Among 14 boron-doped crystals, one is sought whose maximum gap near the Fermi level lies within 0.090 eV of 1.824 eV. Candidates are calculated one after the other, using PBEsol in GPAW.

Earlier calculations provide these values of the change in volume per atom:

\begin{tabular}{lrrr}
\hline
candidate & crystal structure & defect & change in volume (\%) \\
\hline
Si2Ge & Cm & B-doped, cell of 24 atoms & -3.716 \\
SiSn & zinc blende & B-doped, cell of 32 atoms & -4.774 \\
Si5Ge & Pmma & B-doped, cell of 48 atoms & -1.851 \\
Ge2TeS & Cm & B-doped, cell of 36 atoms & 0.410 \\
Si4Ge & R-3m & B-doped, cell of 30 atoms & -2.836 \\
Si5Ge7 & P3m1 & B-doped, cell of 36 atoms & -2.543 \\
SiO2 & I4\_1/amd & B-doped, cell of 30 atoms & -0.818 \\
Zn2SiGeP4 & I-4 & B-doped, cell of 32 atoms & -2.783 \\
Si13Ge & Cm & B-doped, cell of 28 atoms & -3.323 \\
Zn3Cd2S5 & R3m & B-doped, cell of 30 atoms & -1.815 \\
Si5SnC6 & Cm & B-doped, cell of 24 atoms & -2.914 \\
MgZnGe2O6 & R3 & B-doped, cell of 40 atoms & -0.756 \\
Be3Te2S & Cc & B-doped, cell of 36 atoms & -1.349 \\
BeGeP2 & I-42d & B-doped, cell of 32 atoms & -1.802 \\
\hline
\end{tabular}

Earlier data on boron-doped crystals link the change in volume per atom to the maximum gap near the Fermi level. A larger change in volume per atom there mostly means a larger maximum gap near the Fermi level. This directs the search. First candidate: B-doped BeGeP2, with a maximum gap near the Fermi level of 0.483 eV. The result is below the target. The next candidate should have a larger change in volume per atom. B-doped MgZnGe2O6, at -0.756 %, gives 2.641 eV. The last two points, joined by a straight line, reach the target near a change in volume per atom of -1.152 %. B-doped Be3Te2S is the nearest candidate left (-1.349 %). It gives 1.769 eV. This crystal is the match. The search took three runs.